This search covers 15 films with (11-20) faces that contain selenium. The target is a minimum direct gap of 1.605 eV, within 0.090 eV, and each candidate gets its own r2SCAN run in the unnamed code. The table lists the mean nearest-neighbour distance of each candidate from earlier calculations.

| candidate | crystal structure | film | mean nearest-neighbour distance (Å) |
|---|---|---|---|
| Zn2BeTeSe2(11-20) | P3m1 | 9.9 Å | 2.3374 |
| Mg4Se3S(11-20) | P-6m2 | 4.5 Å | 2.5046 |
| MgCdSe2(11-20) | R3m | 6.5 Å | 2.5456 |
| MgZnSe2(11-20) | R3m | 16.6 Å | 2.4599 |
| Zn5Te4Se(11-20) | R3m | 4.2 Å | 2.5105 |
| SnPbSe2(11-20) | R-3m | 4.3 Å | 2.7647 |
| Cd2TeSe(11-20) | P3m1 | 9.1 Å | 2.6565 |
| Cd3SeS2(11-20) | P-3m1 | 7.7 Å | 2.5764 |
| Cd5TeSeS3(11-20) | R3m | 8.5 Å | 2.5422 |
| ZnCdSeS(11-20) | R3m | 4.0 Å | 2.3774 |
| Pb5Te3Se2(11-20) | R-3m | 4.5 Å | 2.9329 |
| ZnHgTeSe(11-20) | P3m1 | 4.3 Å | 2.4944 |
| Zn2Cd3Se2S3(11-20) | R3m | 8.1 Å | 2.4069 |
| Pb5Te2Se2S(11-20) | R3m | 6.6 Å | 2.8006 |
| MgZnSeS(11-20) | P3m1 | 8.1 Å | 2.3613 |

We use a trend from earlier results for films with (11-20) faces that contain selenium: where the mean nearest-neighbour distance is larger, the minimum direct gap is mostly smaller.

1. The search begins with Cd2TeSe(11-20). The result is 1.927 eV.
2. Since the result is too high, the next candidate has a larger mean nearest-neighbour distance: SnPbSe2(11-20), at 2.7647 Å, giving 1.625 eV.

This crystal is the one we were looking for.